### Finding a crystal with a given band gap among crystals of space group Cm that contain sulfur

The aim is to find, among 16 crystals of space group Cm that contain sulfur, one with a band gap of 0.637 eV, within a tolerance of 0.060 eV. The calculations use PBE+D3(BJ) in CP2K 2026.2 and are done one candidate at a time. The volume per atom of each candidate is known from earlier calculations and is listed below.

```
candidate    volume per atom (Å³)
InBiS3                       23.6
Cd6Te3Se2S                   31.3
In6TeSe3S2                   29.6
Cd3Se2S                      27.6
SnSeS                        24.1
MgZn2CdS4                    21.8
Li3PSe3S                     21.0
Zn3CdTe2SeS                  26.2
Li3PSeS3                     19.3
Zn4TeS3                      21.6
InBi2SbS6                    23.7
Sn2SeS3                      23.3
Cd6TeSe2S3                   28.2
Cd3SeS2                      26.7
Ge2SeS3                      26.0
Cd3TeSeS                     29.7
```

In earlier results for crystals of space group Cm that contain sulfur, the band gap was mostly smaller when the volume per atom was larger. The next candidate is chosen with this in mind.

We start with MgZn2CdS4. Its band gap is 1.919 eV. The result lies above the target, so the search moves to a larger volume per atom. In6TeSe3S2, at 29.6 Å³, gives 0.442 eV. From a linear estimate based on the last two results, the target should lie at a volume per atom of roughly 28.6 Å³. We take Cd6TeSe2S3, whose volume per atom of 28.2 Å³ is nearest, and get 0.473 eV. The value lies below the target. The next candidate, Cd3Se2S, has a smaller volume per atom of 27.6 Å³ and yields 0.652 eV. The search therefore ends with this crystal.